### Biaxial strain in the (001) plane as a control on the volume per atom of Na2CaOF2 (P4/mmm)

Calculations with PBEsol in Quantum ESPRESSO 7.5 serve to locate the biaxial strain in the (001) plane at which Na2CaOF2 (P4/mmm) reaches a volume per atom of 16.12 Å³, within 0.03 Å³. Only the settings -1, -0.5, 0, +0.5 and +1 % were available for the runs.

Starting at 0 %, the calculation gives 16.39 Å³. The value so far is too high. Since stretching a crystal usually gives it more volume, the next setting is −1 %, which gives 16.12 Å³. With this value inside the tolerance, the search stops after two runs.